### A search among crystals that contain tin for a crystal with a given electronic permittivity

The task is to find, among 10 crystals that contain tin, a crystal with an electronic permittivity of 3.640 to within 0.200. Each candidate is calculated in turn with PBE+D3(BJ) in VASP.

Earlier calculations provide the band gap for every candidate, as summarised below.

| candidate | structure | band gap (eV) |
|---|---|---|
| HfSn2S6 | P-3m1 | 1.027 |
| MoSnTeO8 | P3m1 | 1.536 |
| MgSnO2 | I4mm | 1.882 |
| SnCl4 | P2/c | 2.326 |
| PtSnS4 | P-3m1 | 0.586 |
| Sn3PbI8 | P-3m1 | 1.776 |
| ZrSnCl8 | P2 | 2.416 |
| SnO2 | P6_3mc | 1.627 |
| HfSnS4 | P-3m1 | 0.913 |
| CdSnBr6 | R3 | 1.808 |

Earlier results for crystals that contain tin show that those with a larger band gap mostly have a lower electronic permittivity, and this guided the choice of candidates.

We begin with PtSnS4, which gives 12.074. This is too high, so a crystal with a larger band gap comes next: ZrSnCl8, whose band gap is 2.416 eV. It gives 3.433. Following a linear estimate of about 2.372 eV for the band gap, we choose SnCl4, the closest remaining candidate at 2.326 eV, and obtain 3.479. Since this result lies within the tolerance, the crystal is the one sought, and no further candidates were needed.